The target is a lattice parameter c of 7.39 Å for LuYAl2O6 (I-42m), within 0.01 Å. The setting to vary is the pressure. Each run uses r2SCAN in the unnamed code. The search is limited to the settings 0, 5, 10, 15 and 20 GPa.

At 10 GPa, the first run yields 7.32 Å. The value so far is too low. We know that pressure usually shortens the lattice parameters. The next setting is therefore 5 GPa. It gives 7.36 Å.

From the last two runs, a straight line gives about 1.3 GPa. We take 0 GPa, the nearest setting. It returns 7.39 Å. That lies within the tolerance. The search took three runs.